Consider Co3Ru (R-3m). Calculations with PBE in FLEUR are used to find the biaxial strain in the (0001) plane at which its Fermi velocity equals 3.08 ×10⁵ m/s, to within 0.01 ×10⁵ m/s. We start from structures that had already been relaxed with PBEsol. In this exercise the calculations can be carried out only at the settings -3, -2, -1 and 0 %, so the answer must be chosen from among these values.

Starting at 0 %, we find 3.03 ×10⁵ m/s. The value from the first run, made at an extreme setting, is too low. Because no setting lies further out on that side, the search must turn toward the others, and the next run, with -1 %, gives 3.08 ×10⁵ m/s. This falls within the tolerance, and with it the search ends after two runs in all.